The aim is to find, among 13 crystals that contain palladium, one with a density of 9.70 g/cm³ to within 0.20 g/cm³. Each candidate is calculated in turn with PBEsol in GPAW. We start from the mean atomic mass of each candidate, already available and shown below.

```
candidate      structure  mean atomic mass (u)
Pd2Ir2Si3Ge           Pm                    94
PdPtGe             I-4m2                   125
BaMnPd2           P4/mmm                   101
LiGaPd2          Heusler                    72
PdSi         zinc blende                    67
AuPd              P4/mmm                   152
FePd2Pt          Heusler                   116
V3Pd3Pt2Ge2         P3m1                   101
InCuAgPd3           P3m1                   101
PdPtIr2Si4            Pm                   100
PdPt2IrSi4            Pm                   100
AlPd6Bi           P4/mmm                   109
NiPd2PtGe2         P-6m2                   102
```

The choice is guided by earlier results for crystals that contain palladium: where the mean atomic mass is higher, the density is mostly higher as well.

The first result, for PdPtGe, is 12.71 g/cm³.

This is too high, so the next candidate has a lower mean atomic mass: PdPtIr2Si4, with 100 u. It gives 11.46 g/cm³.

To bring the value down, the next candidate has a lower mean atomic mass. This is Pd2Ir2Si3Ge at 94 u, giving 10.60 g/cm³.

Since the value is above the target, we turn to LiGaPd2, with a lower mean atomic mass of 72 u. It returns 8.98 g/cm³.

Status: no match found. The rule guiding the search, together with the results so far, puts the required mean atomic mass between 72 u and 94 u. None of the candidates not yet computed lies there. Closest result: LiGaPd2, with 8.98 g/cm³.